**Matching a target formation energy within a set of crystals that contain gallium**

The task is to find, among 13 crystals that contain gallium, a crystal with a formation energy of −0.329 eV/atom, within 0.060 eV/atom. Each candidate is calculated in turn with PBE in VASP. Earlier calculations give the volume per atom of each candidate, listed below.

```
candidate    structure  volume per atom (Å³)
SmGa3Ag          I-4m2                 20.72
AlGaCu2Te4         I-4                 28.22
Ga2SiGeO7           Cm                 11.49
Ga4Sb3As         I-42m                 28.36
AlGa3Sb4          P3m1                 30.09
Sc4GaN5            R3m                 14.11
Ga2Ge2Te5           Cm                 28.86
AlGa4In3As8         Pm                 25.85
ZnGa2O4            R3m                 11.14
ScAlGaBP4           Pm                 19.13
ScGaInAs3         I4mm                 22.52
Nd2Ga12Ni       P4/nbm                 19.07
Cs4Ga3BSe12         P1                 34.53
```

Earlier results for crystals that contain gallium show that those with a larger volume per atom mostly have a higher formation energy. We use this to guide the choice. First up is ScGaInAs3. Its formation energy is −0.416 eV/atom. Too low. We move to AlGa4In3As8, whose volume per atom is larger at 25.85 Å³, and get −0.305 eV/atom. With this result within the tolerance, we have found our crystal after two runs in total.